Tuning the mean nearest-neighbour distance of InP (zinc blende) by strain along [001] under uniaxial stress

This section determines the strain along [001] under uniaxial stress for which InP (zinc blende) has a mean nearest-neighbour distance of 2.537 Å, with a tolerance of 0.001 Å. The calculations were done with Quantum ESPRESSO at the PBEsol level. Permitted settings for the runs: -3, -1.5, 0, +1.5 and +3 %.

The search starts at -1.5 %, with a result of 2.540 Å.

The current result is too high. Since stretching a crystal usually moves its atoms apart, the next run uses -3 %, on the side this indicates. It gives 2.537 Å.

The result is within the tolerance, so no further runs are needed. Total: two runs.